**The strain along [100] under uniaxial stress at which SrAl4O7 (C2/c) reaches a chosen volume per atom**

For SrAl4O7 (C2/c), the aim was to find the strain along [100] under uniaxial stress at which the volume per atom reaches 12.985 Å³, to within 0.010 Å³. The calculations were made with PBEsol in VASP 6.6.1. As it stands, we can compute results at -3.6, -2.4, -1.2 and 0 % and at no other settings.

I began at −1.2 %, which gave 13.058 Å³.

It is known that stretching a crystal usually gives it more volume. As the value was too high, the next run used −2.4 %, and the result was 12.983 Å³.

As this is within the tolerance, no further runs were needed. The search took two runs in total.